## Picking out a crystal with the right band gap from crystals that contain antimony

The task is to pick, from 8 crystals that contain antimony, a crystal whose band gap is 1.212 eV, give or take 0.010 eV. Each candidate is calculated in turn with PBE+D3, using SIESTA.

Before we begin, it helps to look at the formation energy of each candidate. The values come from earlier calculations and are shown below.

```
candidate     structure  formation energy (eV/atom)
AlGaIn2Sb4           Cm                      -0.132
Ga2In2SbP3         Cmm2                      -0.224
Sb2SeSI2         Pmc2_1                      -0.555
AlGaSbAs           P3m1                      -0.272
Ga2In3Sb3As2        R3m                      -0.139
Al2In3Sb3As2        R3m                      -0.171
AlGa4Sb5            I-4                      -0.175
AlGaSbP            P3m1                      -0.285
```

When we choose among the candidates, a pattern from earlier results helps. In crystals that contain antimony, those with a higher formation energy mostly have a smaller band gap.

We begin the search with AlGaSbP. The result is 0.261 eV. Too low, so next comes Sb2SeSI2 with a lower formation energy of -0.555 eV/atom, giving 1.218 eV. This time the result is 1.218 eV for Sb2SeSI2, and that meets the target. In total we needed two runs.